**Target minimum direct gap of AlSb (zinc blende): scan over biaxial strain in the plane normal to [110]**

We searched for the biaxial strain in the plane normal to [110] that brought the minimum direct gap of AlSb (zinc blende) to 1.40 eV, within 0.02 eV, using PBEsol calculations in the unnamed plane-wave code. Only the settings -2.44, 0, +0.45, +0.94 and +2.37 % were accessible to the calculations.

A first run was made at 0 %. It gave 1.47 eV.

Because the value was too high and one run could not tell the direction, the next run was placed at +0.45 %. It gave 1.39 eV.

This was close enough to the target, and we stopped the search at that point.

From interpolation between the runs, the setting for exactly 1.40 eV was estimated at about +0.394 %.